# Finding the share of Ga replaced by In that gives Ga6Sb5As (Cm) the density we want

For Ga6Sb5As (Cm), we look for the share of Ga replaced by In that brings the density to 5.323 g/cm³, within 0.008 g/cm³. Each run uses PBE in VASP. The runs are limited to 0, 16.7, 50, 83.3 and 100 %, and nothing in between.

Our first try is at 50 %, and it comes out at 5.342 g/cm³. We're above the target, but with a single run we can't tell which direction helps. So we run at 83.3 % and get 5.367 g/cm³.

The linear estimate from the last two runs puts the target at about 25 %. So we go to 16.7 %, the nearest setting we have, which gives 5.303 g/cm³. Here the search runs out of settings. 5.323 g/cm³ sits between what 16.7 % and 50 % give, and those two are neighbours, but each falls outside the tolerance. The best we have is 50 % at 5.342 g/cm³. A straight line between their results crosses 5.323 g/cm³ near 34 %.